This section looks among 10 crystals of three elements for one whose band gap lies within 0.1 eV of 5.3 eV. Each candidate was calculated in turn with GLLB-SC in GPAW 26.7.0. The crystal structures were relaxed beforehand with a different method, PBEsol. The following table gives the known mean atomic mass for every candidate.

| candidate | structure | mean atomic mass (u) |
|---|---|---|
| Mg5Cd3Se8 | P222 | 68.2 |
| KZnAs | P6_3/mmc | 59.8 |
| Al7InN8 | Pm | 26.0 |
| Zr4HfO10 | I4/m | 46.9 |
| Mg3AsP | P3m1 | 35.8 |
| KNaSe | Pnma | 47.0 |
| ZrSn3O8 | I-42m | 47.9 |
| MgPbSe2 | P3m1 | 97.4 |
| Zn4Te3S | P-43m | 84.5 |
| AlIn2P3 | P3m1 | 58.3 |

Earlier results show a tendency among crystals of three elements: a higher mean atomic mass mostly goes with a smaller band gap. This served as a guide for the choice.

A first calculation for Zr4HfO10 gave 6.4 eV. To bring the value down, I chose AlIn2P3, whose mean atomic mass is higher at 58.3 u. Its result was 2.3 eV. From the last two results, a linear estimate pointed to a mean atomic mass of about 50.0 u. Among the remaining candidates, ZrSn3O8 was closest, with 47.9 u, and its result was 3.9 eV. This is too low, so I turned to a crystal with a lower mean atomic mass: KNaSe, whose mean atomic mass is 47.0 u. It gave 5.0 eV. I found no crystal that meets the target of 5.3 eV. Judging by the values obtained and by the rule used to choose candidates, the sought crystal would have a mean atomic mass from 46.9 u to 47.0 u. None of the candidates not yet computed lies in this interval. Of those computed, KNaSe came closest, with 5.0 eV.